## Screening crystals of three elements by maximum zone-centre phonon frequency without LO shift

We searched 13 crystals of three elements for a maximum zone-centre phonon frequency without LO shift of 1249 cm⁻¹ (tolerance 20 cm⁻¹), calculating one candidate after another with LDA in CP2K 2026.2. Earlier calculations give the volume per atom of each candidate:

```
candidate	structure	volume per atom (Å³)
AlNi3C	Pm-3m	10.06
Si4Ge5Sn	I-4	21.71
Al4AsN3	P-43m	12.67
Sc2BN3	P-3m1	8.98
Al2BiAs	P3m1	26.34
TiNiGe	half-Heusler	14.08
Al2InSb3	P3m1	30.09
Al2Ge2Te5	P-3m1	25.99
GaBO3	R-3c	8.45
SnSiO3	Amm2	12.50
GeSn6C	Pm	26.47
GaInS2	R3m	22.60
Hg2SeS	R-3m	21.06
```

Earlier results for crystals of three elements suggest that the maximum zone-centre phonon frequency without LO shift is mostly lower where the volume per atom is larger, and the search uses this as a guide. The search starts with TiNiGe, giving 294 cm⁻¹. That is too low, so next is a crystal with a smaller volume per atom: GaBO3, at 8.45 Å³. It gives 1255 cm⁻¹. This crystal matches the target of 1249 cm⁻¹, and the search stops.